Target: an ionisation energy of 5.27 eV, within 0.10 eV, for one of 15 films that contain gold. Calculations are done one at a time with PBE in VASP. Known mean nearest-neighbour distance values for the candidates, from earlier calculations:

```json
[
  {"candidate": "InAu2BiSb2(11-20)", "crystal structure": "R3m", "film": "4.6 Å", "mean nearest-neighbour distance (Å)": 2.7644},
  {"candidate": "AlAuO2(11-20)", "crystal structure": "P6_3/mmc", "film": "5.9 Å", "mean nearest-neighbour distance (Å)": 1.8641},
  {"candidate": "SrAuBi(11-20)", "crystal structure": "P6_3/mmc", "film": "4.9 Å", "mean nearest-neighbour distance (Å)": 2.9084},
  {"candidate": "CrAuS2(11-20)", "crystal structure": "R-3m", "film": "7.1 Å", "mean nearest-neighbour distance (Å)": 2.3114},
  {"candidate": "Au2O3(010)", "crystal structure": "Fdd2", "film": "9.7 Å", "mean nearest-neighbour distance (Å)": 1.9901},
  {"candidate": "GaAuAsP(11-20)", "crystal structure": "R3m", "film": "7.8 Å", "mean nearest-neighbour distance (Å)": 2.3694},
  {"candidate": "AuSbTe2(11-20)", "crystal structure": "R3m", "film": "4.1 Å", "mean nearest-neighbour distance (Å)": 2.7018},
  {"candidate": "Cu3AuSO(11-20)", "crystal structure": "R3m", "film": "13.1 Å", "mean nearest-neighbour distance (Å)": 1.9839},
  {"candidate": "InAuSb2(11-20)", "crystal structure": "R3m", "film": "6.8 Å", "mean nearest-neighbour distance (Å)": 2.7175},
  {"candidate": "GaAuTe2(11-20)", "crystal structure": "R3m", "film": "6.8 Å", "mean nearest-neighbour distance (Å)": 2.6371},
  {"candidate": "Cs3RbK2Au6Se6(010)", "crystal structure": "–", "film": "11 Å, K at the surface", "mean nearest-neighbour distance (Å)": 2.8001},
  {"candidate": "InAuAsCl(100)", "crystal structure": "Pmn2_1", "film": "6.1 Å", "mean nearest-neighbour distance (Å)": 2.4640},
  {"candidate": "Cd2AgAuSb2(11-20)", "crystal structure": "R3m", "film": "4.7 Å", "mean nearest-neighbour distance (Å)": 2.7808},
  {"candidate": "Cs3RbAg2Au6Se6(010)", "crystal structure": "–", "film": "11 Å, Ag at the surface", "mean nearest-neighbour distance (Å)": 2.6892},
  {"candidate": "Cs3RbNa2Au6Se6(010)", "crystal structure": "–", "film": "11 Å, Na at the surface", "mean nearest-neighbour distance (Å)": 2.7576}
]
```

Choice of candidate uses a trend from earlier results: among films that contain gold, those with a larger mean nearest-neighbour distance mostly have a lower ionisation energy.

Beginning with GaAuAsP(11-20) gives 4.65 eV. The result is below target. Next comes Au2O3(010), whose mean nearest-neighbour distance is smaller at 1.9901 Å, and it gives 6.54 eV. A straight line through the last two results puts the target at a mean nearest-neighbour distance of about 2.2450 Å. Nearest among those left is CrAuS2(11-20) (2.3114 Å), which gives 5.23 eV. Close enough to 5.27 eV, so this crystal is the answer. Stopped after three runs.